We ask at which biaxial strain in its plane the film height of ZrSnSe4 (single layer) reaches 3.11 Å, within 0.01 Å, and answer this with calculations using PET-MAD-S 1.6 in UPET 0.3.1. Runs are available at -1.5, -0.75, 0, +0.75 and +1.5 % and at no other settings.

At 0 %, the first calculation yields 3.14 Å.
The first value is too high, but the way down is not yet clear. A run at +0.75 % gives 3.11 Å.
This is within the tolerance of the target value, so the search ends.